Matching a wanted mean nearest-neighbour distance within a set of crystals that contain oxygen

Using PET-OMat-S in UPET, we calculate the mean nearest-neighbour distance of 10 crystals that contain oxygen one by one until a value of 2.2428 Å, within 0.0100 Å, turns up.

The mean atomic mass of each candidate is already known and listed below:

| candidate | mean atomic mass (u) |
|---|---|
| TiO (P-62m) | 31.93 |
| NbBiO4 (P-4m2) | 60.98 |
| CO2 (P6_222) | 14.67 |
| ZrTiO4 (P6_3mc) | 33.85 |
| NbO2 (P4_2/mnm) | 41.63 |
| HfTi2VO8 (P-4m2) | 37.76 |
| HfPbO3 (cubic perovskite) | 86.74 |
| ZrSi3O8 (Cmmm) | 25.29 |
| Ce2AlFeO6 (P4/mmm) | 45.91 |
| CsYCr2O6 (P4/mmm) | 42.18 |

Earlier results for crystals that contain oxygen point to a trend. A higher mean atomic mass mostly comes with a larger mean nearest-neighbour distance, so we pick candidates accordingly.

For ZrSi3O8, the first crystal calculated, the mean nearest-neighbour distance is 1.8252 Å. Because the result is too low, NbBiO4 is calculated next. Its mean atomic mass of 60.98 u is higher, and it yields 2.1475 Å. That's too low, so next is a crystal with a higher mean atomic mass: HfPbO3, at 86.74 u. It gives 2.2485 Å. The result is close enough to 2.2428 Å, so we have found the crystal we were after.